## Screening crystals of two elements by maximum zone-centre phonon frequency without LO shift

Among 12 crystals of two elements, we look for one with a maximum zone-centre phonon frequency without LO shift of 218 cm⁻¹, within 40 cm⁻¹. The maximum zone-centre phonon frequency without LO shift is calculated for one candidate at a time with rVV10 in Quantum ESPRESSO. The following table shows the mean atomic mass of each candidate, a property available before the search begins.

```
candidate    structure  mean atomic mass (u)
ZnCu         CsCl type                    64
WS2                R3m                    83
TeC              P2_13                    70
ZnAu         CsCl type                   131
CO               P2_13                    14
CrSe2         P6_3/mmc                    70
HfN          rock salt                    96
TaGe       zinc blende                   127
ZnAg         CsCl type                    87
PbI2              R-3m                   154
WO3          ReO3 type                    58
Se2C            rutile                    57
```

Previous results for crystals of two elements point to a pattern. Those with a higher mean atomic mass tend to have a lower maximum zone-centre phonon frequency without LO shift, and this pattern steers the search.

1. The first candidate is ZnAu, whose maximum zone-centre phonon frequency without LO shift comes out at 127 cm⁻¹.
2. To bring the value up toward the target, we take TaGe, with a lower mean atomic mass of 127 u. Its result is 234 cm⁻¹.

This is close enough to the target of 218 cm⁻¹, so this crystal is the one the search was looking for, found after two runs.